The question was at which strain along [0001] under uniaxial stress the transverse strain of Si4SnC5 (R3m) comes to −0.26 %, within 0.03 %. I answered it by calculations with MACE-MPA-0 in MACE. Runs are possible only at the following settings: -1.6, -0.8, +0.8 and +1.6 %.

A first run at −1.6 % gave a value of 0.28 %. With the result too high, I relied on the fact that a crystal that is stretched in one direction usually shrinks across it. That points towards +0.8 %, which gave −0.13 %.

On a straight line through the two latest runs, the target falls at about +1.56 %. The run at +1.6 %, the closest available, gave −0.25 %. With this result the target is met within the tolerance, after three runs.